We need the thickness of a film with (010) faces that brings the electron affinity of InCdAgSe3 (Cm) to 4.576 eV, within 0.030 eV. Runs are made with PBEsol in GPAW. The run grid is fixed at 4.3, 6.4, 8.5 and 10.7 Å. Points between these settings cannot be run.

We begin at 4.3 Å and get 4.037 eV. Too low on the first run, which used an end setting. The remaining settings all lie on one side. Next: 8.5 Å. Result: 4.448 eV. Still short of the target. We continue in the same direction to 10.7 Å and get 4.570 eV. This is within the tolerance. The search ends after three runs.